**Search over pressure for a chosen density of HfTi2NbO8 (Cmm2)**

The density of HfTi2NbO8 (Cmm2) was to be brought to 5.968 g/cm³, within 0.010 g/cm³, by choosing the pressure. Each run used PET-OMat-S in UPET. Runs were possible only at 0, 2.5, 5 and 10 GPa.

A first calculation at 0 GPa returned 5.893 g/cm³.

The value so far was too low. Since pressure raises the density, the next run used 2.5 GPa, which gave 5.966 g/cm³.

This was within the tolerance, and the search for 5.968 g/cm³ ended after two runs.